## Picking one of the crystals of space group P4/mmm by its maximum zone-centre phonon frequency without LO shift

Here the question is which crystal among 13 crystals of space group P4/mmm reaches a maximum zone-centre phonon frequency without LO shift of 98.41 cm⁻¹, within 20.00 cm⁻¹. We calculate the maximum zone-centre phonon frequency without LO shift candidate by candidate with MACE-MPA-0 in MACE.

The mean atomic mass of every candidate is known in advance and is given in the following table.

\begin{tabular}{lr}
\hline
candidate & mean atomic mass (u) \\
\hline
TiTa3O8 & 59.89 \\
Ba2Ca2CdPd3O8 & 57.15 \\
Sr2LaBiO6 & 61.91 \\
FeCo2Ni & 58.10 \\
Sr2ZrTiS6 & 50.67 \\
Cd7Si & 101.87 \\
CuW & 123.69 \\
NbSn2BiO6 & 63.53 \\
PbSnS2 & 97.51 \\
KLaHf2O6 & 63.10 \\
Zn6Cu2CO & 54.74 \\
CuPdIr4 & 156.47 \\
Cs2AuBiI6 & 143.32 \\
\hline
\end{tabular}

For crystals of space group P4/mmm, earlier results suggest that a higher mean atomic mass mostly goes with a lower maximum zone-centre phonon frequency without LO shift. This trend helps us decide which candidate to try next. As a first candidate we take Sr2LaBiO6, which gives 573.38 cm⁻¹. Since we are above the target, the next candidate should have a higher mean atomic mass. We choose CuW, whose mean atomic mass is 123.69 u, and get 204.55 cm⁻¹. A straight line through the last two results puts the target at a mean atomic mass of about 141.47 u. Of the candidates left, Cs2AuBiI6 is closest, at 143.32 u. It gives 108.73 cm⁻¹. This is the crystal we wanted, found after three runs.